SnPbTeS (Pmm2): finding the biaxial strain in the (001) plane that gives a chosen density

The question is which biaxial strain in the (001) plane gives SnPbTeS (Pmm2) a density of 6.231 g/cm³, to within 0.020 g/cm³. I answered it with MACE-MPA-0 calculations in MACE. Runs are only available at -3, -1.5, 0, +1.5 and +3 %.

First run at 0 %, result 6.343 g/cm³.

The value is too high, and since stretching a crystal usually lowers its density, the next run uses +1.5 %. It gives 6.231 g/cm³. That is close enough, so the search stops after two runs.